# Elastic constant C44 among crystals of space group P3m1 that contain silicon

Among 11 crystals of space group P3m1 that contain silicon, the one sought has an elastic constant C44 of 75.1 GPa, allowing 6.0 GPa. Its elastic constant C44 is obtained candidate by candidate with PBEsol in the unnamed code. Earlier calculations give the formation energy of each candidate, as listed below.

| candidate | formation energy (eV/atom) |
|---|---|
| Ti2Si3C5 | -0.164 |
| V3WSi2C2 | -0.485 |
| WSiN2 | -0.705 |
| ZrWSi | 0.019 |
| NbMoSiC | -0.255 |
| Si7Sn5 | 0.175 |
| TiNbSi | -0.117 |
| Si11C | 0.164 |
| WMoSiGe | -0.123 |
| V2CoNi2Si4 | -0.261 |
| TaWSi2C4 | 0.134 |

Earlier results for crystals of space group P3m1 that contain silicon show that those with a higher formation energy mostly have a lower elastic constant C44. This guides the choice among the candidates.

The search opens with NbMoSiC, whose elastic constant C44 comes out as 163.8 GPa. With the result too high, TaWSi2C4 is chosen for its higher formation energy of 0.134 eV/atom. It returns 52.7 GPa. Linear estimate: a formation energy near 0.056 eV/atom. The closest remaining candidate is ZrWSi, at 0.019 eV/atom, with a result of 78.3 GPa. This crystal matches the target of 75.1 GPa and is the one that was looked for. The search ends after three runs.